For Sc3Ga2InN6 (Cm), which share of Sc replaced by Y brings the volume per atom to 12.672 Å³, within 0.090 Å³? We calculate it with r2SCAN, using the unnamed plane-wave code. The available runs are at 0, 33.3, 66.7 and 100 % only.

The first run, at 0 %, gives 10.943 Å³. The first run used a setting at the end of the range. Its result was too low. Only settings on one side remain. The next run uses 66.7 %. It gives 12.255 Å³. A linear estimate through the last two runs points to about 88 %. We run the nearest setting, 100 %, and obtain 12.733 Å³. This is close enough to 12.672 Å³, within the tolerance. The search ends after three runs.

Laid out in one table, in the order they were done, the runs look like this:

```
share replaced (%)  volume per atom (Å³)
0                                 10.943
66.7                              12.255
100                               12.733
```